We want to find the pressure that brings the volume per atom of TaWTe2Se2 (P-6m2) to 21.343 Å³, give or take 0.100 Å³, using rev-vdW-DF2 in VASP. Runs can be done at 0, 2, 4 and 6 GPa, but not at any setting in between or beyond.

A first calculation at 0 GPa yields 23.648 Å³. So far the value is too high. Since pressure lowers the volume per atom, the next setting to try is 4 GPa, which gives 21.886 Å³.

From a straight line through the two latest results, the target should be reached at about 5.2 GPa. Running at 6 GPa, the nearest option, gives 21.327 Å³. That falls close enough to 21.343 Å³, and the search is done.

All runs from this study are collected in the following table, from first to last.

```
pressure (GPa)  volume per atom (Å³)
0                             23.648
4                             21.886
6                             21.327
```